Which biaxial strain in the (0001) plane puts the density of Ta2NbN3 (P-6) at 11.568 g/cm³, allowing 0.020 g/cm³ either way? Runs with SevenNet-l3i5 in SevenNet provide the answer. Runs were possible at a fixed set of values, namely -1, -0.5, 0, +0.5 and +1 %.

A first run at 0 % returns 11.736 g/cm³. The value stands too high at this point. Because stretching a crystal usually lowers its density, the right move is clear. The search goes to +0.5 %. There it finds 11.652 g/cm³. A linear estimate from the last two runs puts the target near +1.00 %. We run at +1 %, the nearest setting. The result is 11.569 g/cm³. That counts as a match for 11.568 g/cm³. The search stops after three runs.